Task: set the share of Au replaced by Pd so that the elastic constant C44 of CuAuSn2 (R3) is 37.6 GPa, within 2.0 GPa. Method: PET-MAD-S 1.6. Program: UPET 0.3.1. The choice of setting is limited to 0, 33.3, 66.7 and 100 %.

The first run, at 33.3 %, gives 34.0 GPa.

The value so far is too low. A second run follows at 66.7 %, to see which way to go. Result: 41.9 GPa.

Settings 33.3 % and 66.7 % are neighbours. Their results bracket 37.6 GPa, but neither lies within the tolerance. No setting in between is available. Best result: 33.3 %, with 34.0 GPa. Estimate from a straight line: about 49 %.